Li2FeO3 (Cmc2_1): the biaxial strain in the (100) plane required for a prescribed mean nearest-neighbour distance

The aim was to find the biaxial strain in the (100) plane that brings the mean nearest-neighbour distance of Li2FeO3 (Cmc2_1) to 1.804 Å, within a tolerance of 0.001 Å, on the basis of PBEsol calculations carried out in VASP 6.6.1. Runs can be carried out only at -1, 0, +1 and +2 %, with no intermediate settings.

A first calculation at 0 % gives a value of 1.810 Å.

With the current value too high, the choice of the next setting follows from the fact that stretching a crystal usually moves its atoms apart. Accordingly, -1 % is calculated next and yields 1.803 Å.

Since this is within the tolerance, the search is complete after two runs.